To find a crystal with a formation energy of −2.3698 eV/atom (tolerance 0.1000 eV/atom) among 11 crystals that contain aluminium, we calculated candidates individually with MACE-MPA-0+D3(BJ) in MACE.

Already known for all candidates, the mean atomic mass is shown below.

| candidate | mean atomic mass (u) |
|---|---|
| AlGaInSb3 (P3m1) | 96.1 |
| Al2O3 (Ia-3) | 20.4 |
| Al6In2Te2Se3S3 (P3m1) | 61.2 |
| Al5InAs6 (P3m1) | 58.3 |
| YAl2Cu3O6 (C2/m) | 35.8 |
| MgHfAl2O6 (P4/mmm) | 35.3 |
| ZrAl2PbO6 (P4/mmm) | 44.8 |
| MgAl2Ga2CdO8 (Imm2) | 32.7 |
| AlBiO3 (R3c) | 56.8 |
| Al3GaO6 (R32) | 24.7 |
| AlIn3As4 (P3m1) | 83.9 |

In earlier results for crystals that contain aluminium, those with a higher mean atomic mass were mostly found to have a higher formation energy, and the candidates were selected accordingly. The first candidate, ZrAl2PbO6, gives a formation energy of −2.7124 eV/atom. Next, AlBiO3 was chosen for its higher mean atomic mass of 56.8 u, since the previous value was too low. It yields −2.3398 eV/atom. This crystal is therefore the one sought, and the search ended after two runs.